The aim here is to find the biaxial strain in the (001) plane at which NiPt7Si5Ge3 (Pm) has a strain normal to the plane of -2.70 % to within 0.30 %. We address this with MACE-MPA-0 in MACE 0.3.16. Runs are available at -2.4, -1.2, +1.2 and +2.4 % and at no other settings.

The first run, at -1.2 %, gives 1.38 %. The value so far is too high. Since a crystal that is stretched in a plane usually gets thinner across it, the next run moved to +1.2 %, which gave -1.33 %. Following a straight line through the two most recent runs, we expect the target around +2.4 %. At +2.4 %, the nearest available setting, we obtain -2.65 %. That result lies within the tolerance, and no further runs were needed. The search took three runs in total.